The search covers 12 crystals of space group Cmmm and looks for a maximum zone-centre phonon frequency without LO shift of 273 cm⁻¹ within 20 cm⁻¹. Each candidate is calculated in turn with PET-OMat-S in UPET. Candidates and their known mean atomic mass:

| candidate | mean atomic mass (u) |
|---|---|
| ZrGeO4 | 37.98 |
| MnFeNiPt | 91.14 |
| Fe4Co5Pt | 71.31 |
| BaZrInSi2 | 79.91 |
| VMoSi2 | 50.77 |
| Co3RuSi8 | 41.88 |
| ZrSnO4 | 45.66 |
| TiCrS4 | 38.02 |
| Al4Ni3Ag | 48.98 |
| MnFe2Co | 56.39 |
| Al6Ni2CuPt3 | 77.34 |
| ZrSiO4 | 30.55 |

Within crystals of space group Cmmm, candidates with a higher mean atomic mass have mostly shown a lower maximum zone-centre phonon frequency without LO shift in earlier results, which directs the selection.

1. The first candidate is ZrSiO4, with a maximum zone-centre phonon frequency without LO shift of 816 cm⁻¹.
2. Too high. A candidate with a higher mean atomic mass is next, BaZrInSi2 (79.91 u), which gives 422 cm⁻¹.
3. The result lies above the target, so the search moves to a higher mean atomic mass. MnFeNiPt, at 91.14 u, gives 285 cm⁻¹.

This crystal is the one sought, and the search ends.